For ZnSnO2 (P4mm), which pressure gives a minimum direct gap of 1.692 eV? Within 0.010 eV is close enough. Calculations with PBE+D3+U in VASP will tell. The geometries come from an earlier relaxation with PBE+D3(BJ). The available settings are 0, 0.5, 1, 1.5 and 2 GPa. No others can be run.

To begin, we take 1 GPa. This yields 1.636 eV. The value is below the target. To find out which way to move, we add a run at 1.5 GPa. This gives 1.581 eV. A straight line through the last two runs reaches the target at about 0.49 GPa. The nearest setting available is 0.5 GPa. It gives 1.699 eV. This meets the target of 1.692 eV. We stop here.